The aim is to find the biaxial strain in the (001) plane at which the volume per atom of Zr2TaNbN4 (Pmm2) reaches 11.26 Å³, within 0.03 Å³. This is determined by calculations with PBEsol in Quantum ESPRESSO 7.5. No settings other than -1, 0, +1 and +2 % are accessible in the calculations.

An initial calculation at 0 % resulted in 11.04 Å³.

As the result is too low and stretching a crystal usually gives it more volume, the search was moved accordingly. With +2 %, 11.35 Å³ was obtained.

From a straight line through the last two points, the target is expected at approximately +1.4 %, so the nearest available setting, +1 %, was used next, giving 11.19 Å³.

Neither +1 % nor +2 % gives a result within the tolerance of the target, although 11.26 Å³ lies between the two. No further settings are available between them. The best result is 11.19 Å³, obtained with +1 %, and the target corresponds to about +1.4 % on a straight line between the two results.